Identifying a crystal with the target maximum zone-centre phonon frequency without LO shift among crystals that contain strontium

To find a maximum zone-centre phonon frequency without LO shift of 312.41 cm⁻¹ within 20.00 cm⁻¹ among 11 crystals that contain strontium, candidates are calculated one at a time with PBEsol in the unnamed code.

Previously calculated mean nearest-neighbour distances of the candidates are given in the table below.

| candidate | mean nearest-neighbour distance (Å) |
|---|---|
| Ba3SrTe4 (Pm-3m) | 3.4344 |
| BaSrZr2O6 (Pmm2) | 2.2055 |
| SrPdP (P6_3/mmc) | 2.6554 |
| Sr2MgB2S6 (C2/m) | 2.0922 |
| Sr2HfTiO6 (P4/mmm) | 2.1364 |
| BaSrHf2O6 (Fm-3m) | 2.2374 |
| Sr2HfGeO6 (Fm-3m) | 2.0887 |
| SrCaZr2O6 (Fm-3m) | 2.2275 |
| Sr2CdSe2F2 (P-4m2) | 2.5435 |
| Sr2NF (Fd-3m) | 2.5982 |
| Sr4TaRhO8 (C2/m) | 2.1115 |

Previous results for crystals that contain strontium link a larger mean nearest-neighbour distance mostly to a lower maximum zone-centre phonon frequency without LO shift, and the choice is based on this.

First, BaSrHf2O6 is calculated, giving 838.14 cm⁻¹. This is too high, so a crystal with a larger mean nearest-neighbour distance follows: SrPdP (2.6554 Å), which gives 316.65 cm⁻¹. The search therefore ends here, with this crystal as the one sought.